### The lattice parameter a of NbW (CsCl type) as a function of pressure, and where it meets the target

We want to find the pressure at which NbW (CsCl type) has a lattice parameter a of 3.1497 Å, within 0.0030 Å. The runs are done with LDA, using GPAW. We should keep in mind that runs can only be made at the following settings: 0, 4, 8 and 16 GPa.

The first run, at 0 GPa, gives 3.1801 Å.

The value so far is too high. Since pressure usually shortens the lattice parameters, the next setting should lie on the side this indicates, and so we take 8 GPa, which gives 3.1496 Å.

That lies within the tolerance of the target, so the search ends here.

For exactly 3.1497 Å, interpolation between the runs gives a setting of about 7.97 GPa.